## Adjusting strain along [010] under uniaxial stress to reach a chosen mean nearest-neighbour distance for Ti6TaWC8 (P2/m)

Aim: find the strain along [010] under uniaxial stress at which Ti6TaWC8 (P2/m) has a mean nearest-neighbour distance of 2.153 Å, within 0.001 Å. The runs use PBEsol in VASP. We can run at -2.25, -1.5, -0.75 and 0 % and at no other settings.

The first run, at -0.75 %, gives 2.148 Å.
Current result too low. Physically, stretching a crystal usually moves its atoms apart. That points towards 0 %, which returns 2.153 Å.
That is within the tolerance of the target, so the search stops here after two runs.